Using PBE+D3(BJ) in VASP, I searched for the biaxial strain in the (0001) plane that brings the density of MoTeS (P-3m1) to 6.70 g/cm³, within 0.03 g/cm³. Runs can be done at -3, -1.5, 0, +1.5 and +3 % and at no other setting.

My first run was at +3 %. It gave 6.58 g/cm³. The current value is too low. Stretching a crystal usually lowers its density, so I chose 0 % as the next setting. It gave 6.88 g/cm³. Following a straight line through the last two runs leads to about +1.8 %. The nearest available setting, +1.5 %, gave 6.72 g/cm³. Since this lies within the tolerance, no further runs were needed. The search took three runs in total.